Finding the pressure that gives SiGeO4 (P2_12_12) a target lattice parameter c

Target: a lattice parameter c of 5.2537 Å for SiGeO4 (P2_12_12), within 0.0040 Å. The pressure is varied in rigid-ion Morse runs with LAMMPS. Runs are possible only at 0, 2, 4 and 8 GPa.

Starting at 0 GPa gives 5.2769 Å. The current result is too high. This points to 2 GPa, because pressure usually shortens the lattice parameters, and the run at 2 GPa gives 5.2551 Å. The target, 5.2537 Å, is reached within tolerance, so the search ends here after two runs.